# Finding a crystal with a chosen density of states near the Fermi level among films with (100) faces

Among 14 films with (100) faces, the aim is to find one whose density of states near the Fermi level is 0.778 states/eV per atom, within 0.030 states/eV per atom. Each candidate is calculated in turn with PBE using VASP.

The following values of mean nearest-neighbour distance come from earlier calculations on the candidates.

| candidate | crystal structure | film | mean nearest-neighbour distance (Å) |
|---|---|---|---|
| TiNi4W(100) | C2/m | 15.7 Å | 2.544 |
| BaY2Si3(100) | – | 8 Å, Y at the surface | 2.788 |
| PtMo(100) | Pmma | 6.8 Å | 2.706 |
| FeCoNi(100) | I4mm | 3.7 Å | 2.352 |
| CoNiSi(100) | Pmn2_1 | 7.4 Å | 2.300 |
| MgMn2Ir(100) | Ama2 | 4.5 Å | 2.590 |
| TiVO4(100) | I-4m2 | 3.8 Å | 1.819 |
| Hf4CuAu(100) | C2/m | 5.7 Å | 2.794 |
| VO2(100) | P4_2/mnm | 11.5 Å | 1.859 |
| SrNi2As2(100) | I4/mmm | 6.2 Å | 2.489 |
| ZrTiN2(100) | Pmmn | 6.2 Å | 2.043 |
| Hf3WO8(100) | Cmmm | 3.4 Å | 1.994 |
| IrO2(100) | rutile | 9.1 Å | 1.970 |
| Ni2WMo2(100) | C2/m | 11.9 Å | 2.559 |

Earlier results for films with (100) faces show that those with a larger mean nearest-neighbour distance mostly have a higher density of states near the Fermi level. This guides the choice of the next candidate.

The search starts with TiVO4(100), whose density of states near the Fermi level comes out as 0.570 states/eV per atom. The value falls short of the target. Next is Hf3WO8(100), which has a larger mean nearest-neighbour distance (1.994 Å), and it gives 0.969 states/eV per atom. Joining the last two results with a straight line points to a mean nearest-neighbour distance of roughly 1.910 Å. Of those left, VO2(100), at 1.859 Å, is nearest. It gives 0.456 states/eV per atom. On a straight line through the two latest results, the target corresponds to a mean nearest-neighbour distance near 1.944 Å. Next is IrO2(100), the closest of those left at 1.970 Å. It gives 0.766 states/eV per atom. With this result the target is met, and the search among the crystals is complete.